The pressure at which the volume per atom of Ta3Ni2Si (Fd-3m) equals 13.967 Å³ within 0.030 Å³ is sought. Calculations are carried out with MACE-MPA-0 in MACE 0.3.16. Runs are possible at the following settings only: 0, 2.5, 5, 7.5 and 10 GPa.

The search is started at 0 GPa, where 14.554 Å³ is found. So far the result is too high. It is known that pressure lowers the volume per atom. The search is therefore moved to 5 GPa, and 14.244 Å³ is obtained. The last two runs are joined by a straight line, which meets the target at roughly 9.5 GPa. A run at 10 GPa, the nearest available setting, yields 13.960 Å³. This is within the tolerance around the target of 13.967 Å³, and the search is ended after three runs.